This search looks for the share of In replaced by Al at which the lattice parameter a of In4As3P (Amm2) equals 3.979 Å within 0.010 Å. Each run is a PBEsol calculation in VASP. Only the following settings can be used for a run: 0, 25, 50, 75 and 100 %.

The first run, at 0 %, gives 4.271 Å. Because the first run, at the end of the range, gave a value that was too high, I could only move in one direction. I chose 25 % and obtained 4.197 Å.

Drawing a straight line through the last two points, I expect the target at about 99 %. The run at 100 %, the nearest setting, gives 3.982 Å. This result is close enough to the target of 3.979 Å, and I end the search after three runs.